The strain along [100] under uniaxial stress is sought at which CsRbGe2Cl6 (Pm) has a uniaxial stress of -0.15 GPa (tolerance 0.03 GPa). Runs are done with PBEsol in GPAW 26.7.0. Calculations are restricted to the settings -1.6, -0.8, +0.8 and +1.6 %.

At +1.6 %, the first calculation yields 0.23 GPa.
Status: the value is too high. It is known that more stretching needs more tensile stress. Setting +0.8 % lies on the side this indicates, and its result is 0.12 GPa.
By a linear estimate the target lies at about -1.16 %. The nearest setting, -0.8 %, is run next and gives -0.13 GPa.
This agrees with the target within tolerance, which ends the search.